**A screen of titanium vacancies for a chosen defect formation energy**

To find a crystal among 10 titanium vacancies with a defect formation energy of 5.0 eV to within 0.2 eV, sequential r2SCAN calculations were carried out in VASP 6.6.1. For each candidate, the outward shift of the neighbours had been obtained in earlier calculations. These values are shown below.

```
candidate  crystal structure                                              defect  mean outward shift of neighbours (Å)
Ti3MoSi4                  Pm          Ti vacancy (site 1 of 3), cell of 31 atoms                                -0.118
Ti3NbO8                 Cmmm          Ti vacancy (site 2 of 2), cell of 23 atoms                                 0.135
ZrTiCN                   R3m                        Ti vacancy, cell of 27 atoms                                 0.135
TiTaRe2              Heusler                        Ti vacancy, cell of 31 atoms                                -0.005
HfTi3C2N2               Pmmm  Ti vacancy (next to 2 C and 4 N), cell of 31 atoms                                 0.120
TiTaAl6                 Cmmm                        Ti vacancy, cell of 31 atoms                                -0.002
TiAl2                   Pmmn                        Ti vacancy, cell of 23 atoms                                -0.053
Ti8C5                   R-3m          Ti vacancy (3-fold site), cell of 25 atoms                                 0.086
Ti3IrSi4                  Pm          Ti vacancy (site 1 of 3), cell of 31 atoms                                -0.135
Ti3Al8Mo                Amm2          Ti vacancy (site 3 of 3), cell of 35 atoms                                -0.036
```

For titanium vacancies, earlier results indicated that the defect formation energy was mostly higher when the outward shift of the neighbours was larger. The choice of candidates followed this trend. For the Ti vacancy in Ti3IrSi4, calculated first, the defect formation energy came out as 2.0 eV. Since the value fell short of the target, the next candidate was chosen with a larger outward shift of the neighbours. The calculation for the Ti vacancy in Ti3Al8Mo (-0.036 Å) yielded 1.7 eV. Against the expected tendency, the Ti vacancy in Ti3Al8Mo gave a value further from the target. The outward shift of the neighbours was therefore not the only factor, and the search went on. To raise the result, we selected the Ti vacancy in Ti8C5, whose outward shift of the neighbours of 0.086 Å was larger, and obtained 4.6 eV. A linear estimate based on the last two results gave an outward shift of the neighbours of about 0.103 Å. The candidate the Ti vacancy in HfTi3C2N2, with 0.120 Å, was closest and resulted in 4.9 eV. This value fell within the tolerance, so the crystal was accepted and the search was concluded.